# Reaching a chosen density in HfGeO4 (Cmmm) by adjusting the biaxial strain in the (001) plane

This work finds, by r2SCAN calculations with VASP, the biaxial strain in the (001) plane for which the density of HfGeO4 (Cmmm) equals 8.01 g/cm³ to within 0.02 g/cm³. We considered exclusively the values 0, +1, +2 and +3 %.

Initially, at +3 %, the value is 7.67 g/cm³. Physical reasoning sets the next step: stretching a crystal usually lowers its density. As the value is too low, the search continues at +1 % and obtains 7.89 g/cm³. Linear estimation from the last two points suggests about -0.1 %, so 0 % is run next, yielding 8.00 g/cm³. This value is within the tolerance, and the search stops here after three runs.